The task: find the biaxial strain in the (0001) plane at which the volume per atom of TiCo6Mo (P-6m2) comes to 11.33 Å³, within 0.04 Å³. The runs use r2SCAN in the unnamed code. Each run must use one of the listed settings. These are -2.4, -1.2, 0, +1.2 and +2.4 %.

Run one is at 0 %. It yields 11.13 Å³. Here the result is too low. It is known that stretching a crystal usually gives it more volume. Following this, we try +1.2 %. It yields 11.32 Å³. It meets the tolerance. In total the search took two runs.